### Searching crystals of space group Cm for a given longitudinal speed of sound

I wanted one of 12 crystals of space group Cm with a longitudinal speed of sound of 5.685 km/s, within 0.090 km/s. The candidates were calculated one by one with GFN1-xTB in tblite.

The table below lists the mean nearest-neighbour distance of each candidate, as known from earlier calculations.

| candidate | mean nearest-neighbour distance (Å) |
|---|---|
| AlGaInAs3 | 2.428 |
| AlGa4As4P | 2.444 |
| Ga6SbAsP4 | 2.455 |
| Be6Te5Se | 2.338 |
| Al5GaAs5P | 2.406 |
| B4SbAsP2 | 2.010 |
| Al5AsP4 | 2.394 |
| Al5Ga2As6P | 2.413 |
| Al3Ga3As5P | 2.421 |
| Al5GaAs3P3 | 2.391 |
| Si5Ge4PbC2 | 2.167 |
| Al4GaIn3As2P6 | 2.414 |

Looking at earlier results for crystals of space group Cm, those with a larger mean nearest-neighbour distance tend to have a lower longitudinal speed of sound. I used that to pick candidates. I started with Al5Ga2As6P, which gives 5.094 km/s. Since the result is below the target, I picked a crystal with a smaller mean nearest-neighbour distance, Be6Te5Se with 2.338 Å, and got 5.671 km/s. It's within the tolerance, so this is the one. Total: two runs.